Using VASP with r2SCAN+rVV10, we calculate the minimum direct gap of 10 sheets that contain selenium one by one until one comes to 1.68 eV, within 0.05 eV. Earlier calculations give the mean nearest-neighbour distance of each candidate:

\begin{tabular}{lrr}
\hline
candidate & form & mean nearest-neighbour distance (Å) \\
\hline
GeSnSeS & single layer & 2.512 \\
Mo2SeS3 & 2 layers & 2.422 \\
GaInSe3 & single layer & 2.486 \\
AgBiP2Se6 & 2 layers & 2.327 \\
Mo2Se3S & single layer & 2.465 \\
In2SeS & 2 layers & 2.564 \\
Sb4Te2Se3S & 2 layers & 2.842 \\
PtSe2 & parallel, Se over Se & 2.509 \\
GeSe & 2 layers & 2.538 \\
Ge2Sb2Se5 & 2 layers & 2.788 \\
\hline
\end{tabular}

In earlier results for sheets that contain selenium, the mean nearest-neighbour distance and the minimum direct gap mostly moved in opposite directions, with a larger mean nearest-neighbour distance matching a smaller minimum direct gap. This informs which candidate comes next.

The first candidate is GaInSe3, and its minimum direct gap comes out as 0.84 eV.

This is too low, so the next candidate has a smaller mean nearest-neighbour distance: AgBiP2Se6, with 2.327 Å. It gives 1.88 eV.

Since the value is above the target, we turn to Mo2SeS3, with a larger mean nearest-neighbour distance of 2.422 Å. It returns 1.66 eV.

This crystal falls within the tolerance and is therefore the match. The search took three runs.